Calculations with vdW-DF-cx, run in SIESTA 5.4.2, are used to find the strain along [0001] under uniaxial stress that gives BaGa2H2 (P-3m1) a density of 5.352 g/cm³ within 0.010 g/cm³. Only the settings -3, -1.5, 0, +1.5 and +3 % are available for runs.

Starting at 0 %, the result is 5.410 g/cm³.

The value obtained is too high. Physically, stretching a crystal usually lowers its density. The search accordingly proceeds to +1.5 %, with a result of 5.355 g/cm³.

This value meets the tolerance, and no further runs are needed.